Calculations with mBJ in VASP show at which biaxial strain in the (001) plane the minimum direct gap of Ba2Bi2O5 (P2_1/c) comes to 2.87 eV, within 0.01 eV. All structures were first relaxed with r2SCAN. The calculations here used those structures. The calculations can be done at -2.4, -1.2, 0, +1.2 and +2.4 % only.

A first run at 0 % gives 2.84 eV.

This is too low. One run does not show which way to go. So a second run is made at +2.4 %. It gives 2.80 eV.

The direction was wrong. A run at -1.2 %, on the other side, gives 2.87 eV.

The result lies within the tolerance. No further runs are needed.